The question is which of 9 crystals of space group R3m has a minimum direct gap of 1.11 eV, within 0.10 eV. I calculate the minimum direct gap with HSE03 in VASP, one candidate at a time. I relaxed the crystal structures beforehand with PBEsol, a different method from the one behind these values.

The mean atomic mass is known for all candidates, as listed below.

| candidate | mean atomic mass (u) |
|---|---|
| Al4GaP5 | 33 |
| PbTiO3 | 61 |
| Mg2TeSe | 64 |
| GeSnTeSe | 99 |
| CaTiO3 | 27 |
| AlInP2 | 51 |
| SnPb4TeS4 | 120 |
| Zn3Cd2Te5 | 106 |
| VCoNiSi3 | 42 |

Earlier results for crystals of space group R3m show that those with a higher mean atomic mass mostly have a smaller minimum direct gap, and I use that to guide the choice.

For PbTiO3, the first candidate, the minimum direct gap comes out at 3.22 eV.

That is too high, so I take a crystal with a higher mean atomic mass next: SnPb4TeS4, whose mean atomic mass is 120 u. It gives 0.49 eV.

The linear estimate from the last two results points to a mean atomic mass of about 107 u. Zn3Cd2Te5 is nearest among those left, with 106 u, and comes out at 1.55 eV.

After three runs, the search ends without a match. The results so far and the rule behind the search point to a crystal with a mean atomic mass between 106 u and 120 u, but none of the untried candidates lies in that range. The closest value comes from Zn3Cd2Te5, at 1.55 eV.